The question is which of 9 crystals of three elements has a volume per atom of 13.8 Å³, within 0.7 Å³. The volume per atom is calculated for one candidate at a time with r2SCAN+rVV10 in VASP.

The following table gives the known mean atomic mass for every candidate.

```json
[
  {"candidate": "Pb2TeSe", "structure": "Pmn2_1", "mean atomic mass (u)": 155.24},
  {"candidate": "Ge3SnO8", "structure": "Cmmm", "mean atomic mass (u)": 38.72},
  {"candidate": "HfGeN2", "structure": "R-3m", "mean atomic mass (u)": 69.78},
  {"candidate": "ZrFe2Si2", "structure": "I4/mmm", "mean atomic mass (u)": 51.82},
  {"candidate": "SnPbF4", "structure": "P4/nmm", "mean atomic mass (u)": 66.98},
  {"candidate": "Ge7SnSe8", "structure": "Cm", "mean atomic mass (u)": 78.68},
  {"candidate": "Zn2TeSe", "structure": "P-4m2", "mean atomic mass (u)": 84.33},
  {"candidate": "TiMoSi4", "structure": "F222", "mean atomic mass (u)": 42.69},
  {"candidate": "In2GeTe4", "structure": "R-3m", "mean atomic mass (u)": 116.10}
]
```

For crystals of three elements, those whose mean atomic mass is higher have mostly had a volume per atom that is larger as well, according to earlier results. That guides which candidate comes next. Zn2TeSe is calculated first and gives 25.3 Å³. That is too high, so the next candidate should have a lower mean atomic mass: Ge3SnO8, with 38.72 u. It gives 10.0 Å³. A linear estimate from the last two results gives a mean atomic mass of about 50.05 u. The closest remaining candidate is ZrFe2Si2 (51.82 u). Its result is 13.5 Å³. The search is complete after three runs, since this crystal is the one that was looked for.